## The volume per atom as a selection criterion for crystals of space group Pnma

Out of 11 crystals of space group Pnma we seek one whose volume per atom is 29.18 Å³ to within 0.70 Å³, computing the volume per atom for one candidate at a time with PBE in VASP 6.6.1.

Known values of the mean atomic mass for the candidates are as follows.

| candidate | mean atomic mass (u) |
|---|---|
| NiB | 34.8 |
| TbAl3Ni | 59.7 |
| TaNiP | 90.2 |
| Sc3FeSi3 | 39.3 |
| Sr2Si | 67.8 |
| Li2HClO | 13.3 |
| CoSi | 43.5 |
| MnNiSi | 47.2 |
| VCdAgO4 | 47.9 |
| YNiGe | 73.4 |
| TlAgTe | 146.6 |

In earlier results for crystals of space group Pnma, those with a higher mean atomic mass mostly also had a larger volume per atom. This trend is used to decide which candidate to try next.

We start with CoSi. Its volume per atom comes out as 11.63 Å³. Since the value is too low, the next crystal should have a higher mean atomic mass. The choice is TlAgTe, at 146.6 u, and it yields 29.05 Å³. This crystal is the one that was looked for, so the search ends here.